**Screening crystals of space group P31m by formation energy**

The question is which of 9 crystals of space group P31m has a formation energy of -0.30 eV/atom, within 0.02 eV/atom. The formation energy is calculated for one candidate at a time with AM05 in SIESTA 5.4.2. Here is the mean atomic mass of each candidate, known beforehand.

```
candidate      mean atomic mass (u)
Zn6Te3Se2S                     80.4
Zn5CdTe6                      100.4
Hg3Pb3TeSe2S3                 133.8
ScAl2In3N6                     44.0
Mg3Zn3TeSe5                    66.0
ZnCd5Te6                      116.1
Zn3Hg3TeSe2S3                  98.3
Mg3Zn3Te5Se                    82.2
Cd3Hg3TeSe2S3                 110.1
```

For crystals of space group P31m, those whose mean atomic mass is higher have mostly had a formation energy that is higher as well, according to earlier results. That guides which candidate comes next.

The calculation for ZnCd5Te6, the first candidate, gives -0.33 eV/atom. The value falls short, so I move to Hg3Pb3TeSe2S3, where the mean atomic mass is higher (133.8 u). It gives -0.31 eV/atom. The search is complete after two runs, since this crystal is the one that was looked for.